## The biaxial strain in the (0001) plane required for a prescribed volume per atom in Sn6S (P-31c)

Using VASP at the rev-vdW-DF2 level, I search for the biaxial strain in the (0001) plane that brings the volume per atom of Sn6S (P-31c) to 26.18 Å³, with a tolerance of 0.03 Å³. Calculations were feasible at -1, -0.5, 0, +0.5 and +1 % and at no other setting.

I start at 0 % and obtain 26.34 Å³.
At this point my result was too high. It is known that stretching a crystal usually gives it more volume, so the next setting I chose was -1 %, and it yielded 26.02 Å³.
The last two runs, joined by a straight line, put the target at roughly -0.50 %. At -0.5 %, the nearest available setting, I find 26.18 Å³.
This is close enough to 26.18 Å³ to meet the tolerance, and I stopped there.